Screening crystals of space group Cm by formation energy

The task is to find which of 13 crystals of space group Cm has a formation energy of -1.74 eV/atom, to within 0.06 eV/atom. We work through the candidates one by one. The calculations use MACE-MPA-0+D3(BJ) in MACE. We already know the mean atomic mass for all candidates. The table shows these values.

| candidate | mean atomic mass (u) |
|---|---|
| Zn2Ga3InO8 | 42 |
| La4C4SO3 | 57 |
| MgZnCd2S4 | 55 |
| In6TeSe2S3 | 89 |
| MnCdSe2 | 81 |
| Al3Ga2As3P2 | 51 |
| Bi3AsSe6 | 118 |
| Mg5CdTe5Se | 79 |
| ZnCdO2 | 52 |
| In2GeSnO7 | 48 |
| Li4Nb4SO7 | 34 |
| HfGeN2O | 59 |
| Ga4Sb3As | 90 |

Among crystals of space group Cm, a higher mean atomic mass mostly goes with a higher formation energy. This is known from earlier results. It guided my choice. For Ga4Sb3As, the first candidate, we get -0.15 eV/atom. This is too high. So we pick a crystal with a lower mean atomic mass: Li4Nb4SO7, with 34 u. It gives -2.28 eV/atom. A linear estimate from the last two results gives a mean atomic mass of about 48 u. In2GeSnO7 is the closest of the remaining candidates, with 48 u. It gives -1.79 eV/atom. That matches the target of -1.74 eV/atom within the tolerance. The search ends with this crystal.